**Tuning the transverse strain of Li2ZnSnS4 (I-42m) through the strain along [100] under uniaxial stress**

The aim of this part of the work was to locate the strain along [100] under uniaxial stress for which the transverse strain of Li2ZnSnS4 (I-42m) equals -0.3 % within a tolerance of 0.1 %. The calculations were carried out with PET-OMAD-S in UPET. Since runs are possible only at -1.5, -0.75, +0.75 and +1.5 %, the answer is restricted to these values.

At -0.75 %, the initial run gives 0.3 %. It is known that a crystal that is stretched in one direction usually shrinks across it. As the current result was too high, this pointed to +1.5 % as the next setting, and the run there gave -0.6 %. A straight line through the last two results reaches the target at about +0.75 %. The nearest available setting is +0.75 %, which gives -0.3 %. This is close enough to the target of -0.3 % to fall within the tolerance, which ended the search.